Problem: which of 13 crystals that contain aluminium has a band gap of 1.68 eV within 0.10 eV? The band gap is calculated one candidate at a time with AM05 in VASP 6.6.1. Structures: relaxed with PBEsol prior to these calculations.

For every candidate the mean atomic mass is available in advance:

| candidate | mean atomic mass (u) |
|---|---|
| ScAl2GaInN5 (Cm) | 35 |
| Al2AsP (P3m1) | 40 |
| AlAsN2O (Cc) | 29 |
| Sc2Al2GaN5 (Imm2) | 28 |
| TiAl2Cu (P4/mmm) | 41 |
| Al2NiRu (P4/mmm) | 53 |
| Ta2Al12WMo (Pmmm) | 60 |
| Al2GaInO6 (R3) | 33 |
| AlGaO3 (R3c) | 29 |
| AlGaIn2N4 (P2_1) | 48 |
| Mn3Al (Pm-3n) | 48 |
| Al5NiPt (R3m) | 56 |
| AlGaIn2SbAs3 (Pmm2) | 84 |

The choice is guided by earlier results for crystals that contain aluminium, in which a higher mean atomic mass was mostly accompanied by a smaller band gap.

Calculation begins with AlGaO3, which gives 4.00 eV. The value is above the target, which calls for a higher mean atomic mass. Al5NiPt, at 56 u, gives 0.00 eV. Too low. Next: Al2AsP, with a lower mean atomic mass (40 u). Result: 1.66 eV. The tolerance is met, and this crystal is the one looked for. The search took three runs.